This entry determines, by calculations with PBEsol in GPAW 26.7.0, the pressure that brings the minimum optical phonon frequency of Al2Co (P-3m1) to 178.43 cm⁻¹ within 0.70 cm⁻¹. Calculations are available at the following settings only: 0, 2, 4 and 8 GPa.

The search begins at 0 GPa, which gives 174.24 cm⁻¹. The search began at the end of the range. That first value was too low. So the remaining settings all lie on one side. Next comes 2 GPa, which gives 177.97 cm⁻¹. The result meets the target within the tolerance, and the search stops here, after two runs.